### Which strain along [100] under uniaxial stress gives TiSe (Pnma) the right mean nearest-neighbour distance

Here we're looking for the strain along [100] under uniaxial stress that gives TiSe (Pnma) a mean nearest-neighbour distance of 2.556 Å, within 0.001 Å. The calculations are done with SevenNet-0 in SevenNet. The runs are limited to 0, +0.8, +1.6 and +2.4 %, with nothing in between.

Our first run is at 0 %, and it comes out at 2.549 Å. We know that stretching a crystal usually moves its atoms apart. With the current value too low, the sensible next step is +1.6 %, and that gives 2.557 Å. This result meets the target within the tolerance, and with two runs made, we're finished. To hit 2.556 Å exactly, interpolation between the runs suggests about +1.400 %.